We search 12 crystals of space group Ama2 for one with a density of 3.89 g/cm³ (to within 0.30 g/cm³), calculating candidates one by one with MACE-MPA-0 in MACE. The table below gives the known mean atomic mass of every candidate.

\begin{tabular}{lr}
\hline
candidate & mean atomic mass (u) \\
\hline
MgCuO2 & 30.0 \\
Lu2ScTaO7 & 62.5 \\
CuAg2AsS4 & 60.3 \\
CdCu2GeTe4 & 102.8 \\
TaW3 & 183.1 \\
LiTaAlP3 & 51.3 \\
VMnBe & 38.3 \\
Ga2PbO4 & 58.7 \\
AlWMo2 & 100.7 \\
GaInAg2Te4 & 113.8 \\
MgAg2GeSe4 & 78.6 \\
MgSnO2 & 43.8 \\
\hline
\end{tabular}

Since earlier results for crystals of space group Ama2 mostly pair a higher mean atomic mass with a higher density, we choose candidates accordingly. Starting with TaW3, we obtain a density of 18.23 g/cm³. The result is above the target. Next is MgCuO2, with a lower mean atomic mass of 30.0 u, giving 3.96 g/cm³. With this result the crystal meets the target of 3.89 g/cm³, and we stop after two runs.